The task is to find, among 10 crystals that contain arsenic, one whose degree of spin polarisation near the Fermi level equals 60 % to within 2 %. Candidates are calculated one after another with LAK, using VASP. The crystal structures used here had previously been relaxed with PBE.

As a guide, the following table gives the mean atomic mass of each crystal, already known.

<table>
<tr><th>candidate</th><th>mean atomic mass (u)</th></tr>
<tr><td>MnCoAs2 (Pmn2_1)</td><td>65.93</td></tr>
<tr><td>MnFeAs2O6 (Cm)</td><td>35.66</td></tr>
<tr><td>Mn2NiAuAs2 (R3m)</td><td>85.90</td></tr>
<tr><td>MnPdAs (P-62m)</td><td>78.76</td></tr>
<tr><td>Mn2AsP (Pmc2_1)</td><td>53.94</td></tr>
<tr><td>Mn2AlAs (P2_1)</td><td>52.95</td></tr>
<tr><td>Mn2As (P-62m)</td><td>61.60</td></tr>
<tr><td>La2AlCo2As (P4mm)</td><td>82.93</td></tr>
<tr><td>MnAs (NiAs type)</td><td>64.93</td></tr>
<tr><td>LiFeAs (P4/nmm)</td><td>45.90</td></tr>
</table>

The choice of candidates is guided by a trend seen in earlier results for crystals that contain arsenic, in which a higher mean atomic mass is mostly accompanied by a higher degree of spin polarisation near the Fermi level.

1. The first candidate is MnAs, whose degree of spin polarisation near the Fermi level comes out as 7 %.
2. The result falls short of the target, and the search turns to a higher mean atomic mass. The choice is Mn2NiAuAs2, at 85.90 u, which yields 77 %.
3. A linear estimate from the last two results gives a mean atomic mass of about 80.81 u. MnPdAs is nearest among those left. Its mean atomic mass is 78.76 u, and it gives 59 %.

With this value close to 60 %, the search has found its crystal after three runs.